Screening crystals of space group I-4 by minimum direct gap

To identify which of 11 crystals of space group I-4 has a minimum direct gap of 1.4 eV within 0.2 eV, we calculate the candidates one at a time with PBE+D3(BJ) in GPAW. The table below lists the mean nearest-neighbour distance of each candidate from earlier calculations.

```
candidate   mean nearest-neighbour distance (Å)
GaInCu2Te4                               2.5985
BAsO4                                    1.5186
BPO4                                     1.4852
Si4PbC5                                  1.9223
Si4GeC5                                  1.8951
Si4SnC5                                  1.9133
Ga2HgSe4                                 2.4758
Ga2HgTe4                                 2.6702
GaInCu2S4                                2.3192
Ga2CdSe4                                 2.4704
Ga2HgS4                                  2.3472
```

Earlier results for crystals of space group I-4 show that those with a larger mean nearest-neighbour distance mostly have a smaller minimum direct gap, and this trend guides the choice among the candidates. We start with GaInCu2Te4, whose minimum direct gap comes out at 0.3 eV. Being below the target, this points to a crystal with a smaller mean nearest-neighbour distance, and Ga2HgS4, at 2.3472 Å, yields 1.7 eV. The last two results place the target at a mean nearest-neighbour distance of about 2.4011 Å on a straight line. Nearest among the remaining crystals is Ga2CdSe4 (2.4704 Å), which gave 1.4 eV. This crystal is the one sought, and the search ends.